## Adjustment of share of Al replaced by Ga to reach the required density of ScAl2 (cubic Laves)

At which share of Al replaced by Ga does the density of ScAl2 (cubic Laves) come to 4.5 g/cm³, within 0.1 g/cm³? Calculations with r2SCAN in the unnamed code answer this. Calculations can be carried out for 0, 25, 50, 75 and 100 % only, and at no other setting.

Starting at 75 %, the calculation gives 5.2 g/cm³.

The result is above the target. A second run at 25 % is needed to see which way to go, and it gives 3.8 g/cm³.

A straight line through the last two runs reaches the target at about 50 %. The nearest available setting is 50 %, which gives 4.5 g/cm³.

The target of 4.5 g/cm³ is met within tolerance, and the search stops here.